Adjusting strain along [110] under uniaxial stress to reach a target volume per atom in K2TaCl6 (Fm-3m)

Target for this series: a volume per atom of 27.01 Å³ for K2TaCl6 (Fm-3m), within 0.02 Å³, by adjusting the strain along [110] under uniaxial stress. Calculations are done with r2SCAN in VASP. The accessible settings are limited to 0, +1, +2 and +3 %, and the answer is therefore confined to these values.

The initial run at 0 % returned 26.71 Å³. It is known that stretching a crystal usually gives it more volume. As the present value is too low, the search moved to +2 %, which gave 26.94 Å³. A linear estimate from the last two results places the target near +2.6 %. The run at +3 %, the closest setting available, gave 27.05 Å³. No available setting gives a result within the tolerance. The two settings on either side of the target of 27.01 Å³ are +2 % and +3 %, and the closer of them is +3 %, which gave 27.05 Å³. Linear interpolation between their results indicates a setting of about +2.6 %.